Aim: find the strain along [0001] under uniaxial stress at which Zr2HfNbN4 (R3m) has a density of 9.13 g/cm³, within 0.01 g/cm³, using r2SCAN in VASP 6.6.1. We can run at -1.5, -0.75, 0, +0.75 and +1.5 % only.

Starting at 0 % gives 9.08 g/cm³. Because stretching a crystal usually lowers its density, a value that is too low points to -1.5 % as the next setting. It gives 9.13 g/cm³. This meets the target of 9.13 g/cm³ within tolerance, and no further runs are needed.